# Matching a desired minimum optical phonon frequency within a set of crystals of three elements

We wish to identify which of 12 crystals of three elements comes within 5.00 cm⁻¹ of a minimum optical phonon frequency of 51.09 cm⁻¹. Each candidate is calculated separately in GPAW 26.7.0 with LDA.

Before we begin, it is helpful to see the volume per atom of each candidate. The values in the table come from earlier calculations.

| candidate | structure | volume per atom (Å³) |
|---|---|---|
| CaHg2Sb2 | P-3m1 | 27.2 |
| Hg4SeS3 | P3m1 | 25.5 |
| Lu3PbC | Pm-3m | 20.2 |
| Lu3TlC | Pm-3m | 20.2 |
| NbAlCo2 | P4/mmm | 12.1 |
| SrAgAs | P6_3/mmc | 23.2 |
| Al2CuRu | P4/mmm | 12.7 |
| NaCaP | P-62m | 21.3 |
| GaAlAs2 | R3m | 22.4 |
| MgPbSe2 | R3m | 30.4 |
| GaInAs2 | R3m | 24.7 |
| TiBrCl | P4/nmm | 20.2 |

To choose among the candidates, we can draw on earlier results for crystals of three elements. In these, crystals with a larger volume per atom mostly have a lower minimum optical phonon frequency. The first candidate is GaAlAs2, with a calculated minimum optical phonon frequency of 63.92 cm⁻¹. We are above the target, so we look for a larger volume per atom. The choice falls on SrAgAs, with 23.2 Å³, which gives 46.28 cm⁻¹. With this result we have found the crystal we were looking for, and no further candidates need to be examined.